Finding the biaxial strain in the (001) plane that gives MgZnO2 (Cm) the wanted minimum direct gap

To find at which biaxial strain in the (001) plane the minimum direct gap of MgZnO2 (Cm) comes to 3.84 eV, within 0.01 eV, we ran calculations with mBJ in VASP 6.6.1. Before these calculations, the structures were relaxed with PBEsol. Calculations can be run only at the following settings: -1.5, -0.75, 0, +0.75 and +1.5 %.

Starting at +0.75 %, the calculation gives 3.74 eV. This is too low, and one run alone does not show which way to go, so a second run is made at 0 %. It gives 3.77 eV. The straight line through the last two points crosses the target at about -1.75 %. Running at -1.5 %, the closest available setting, gives 3.84 eV. That is within the accepted range of the target, so the search finishes here.